Screening films that contain manganese for a target value of the surface energy

Among 13 films that contain manganese, one is sought whose surface energy equals 2.517 J/m² within 0.100 J/m². The candidates are calculated one after the other with LDA in Quantum ESPRESSO. The table below lists the mean nearest-neighbour distance of each candidate, as obtained in earlier calculations.

| candidate | crystal structure | film | mean nearest-neighbour distance (Å) |
|---|---|---|---|
| MnBi(11-20) | NiAs type | 6.2 Å | 2.7424 |
| MnFe2Si(110) | Heusler | 7.7 Å | 2.3162 |
| MnCoSi(010) | Pnma | 3.5 Å | 2.3107 |
| MnGa(110) | P4/mmm | 5.6 Å | 2.5276 |
| MnFe2Ni(110) | P4/mmm | 3.4 Å | 2.3884 |
| MnCrGe2(110) | Heusler | 6.2 Å | 2.4776 |
| TiMnCo2(110) | Heusler | 4.0 Å | 2.3006 |
| MnGe(001) | P2_13 | 9.2 Å | 2.3649 |
| MnW3(0001) | R-3m | 3.6 Å | 2.3350 |
| MnCdTe2(11-20) | P-3m1 | 8.1 Å | 2.7903 |
| MnS(110) | rock salt | 8.5 Å | 2.3352 |
| Mn3SeS2(010) | Immm | 4.9 Å | 2.3812 |
| MnCo2Si(110) | Heusler | 7.8 Å | 2.3233 |

The choice is guided by earlier results for films that contain manganese: where the mean nearest-neighbour distance is larger, the surface energy mostly takes a smaller value.

1. Starting with MnBi(11-20), the calculated surface energy is 1.090 J/m².
2. The value is too low. Taking MnGa(110) next, whose mean nearest-neighbour distance is 2.5276 Å and thus smaller, gives 1.923 J/m².
3. The last two results suggest, by a linear estimate, a mean nearest-neighbour distance of about 2.3744 Å. Mn3SeS2(010) is closest among those left, at 2.3812 Å. It yields 0.464 J/m².
4. The value for Mn3SeS2(010) departs from the target, contrary to expectation from the mean nearest-neighbour distance. Other factors evidently play a part. The search proceeds. Since the value is too low, a candidate with a smaller mean nearest-neighbour distance is chosen, namely TiMnCo2(110) (2.3006 Å). The calculation gives 2.548 J/m².

This crystal therefore satisfies the condition, and the search ends after four runs.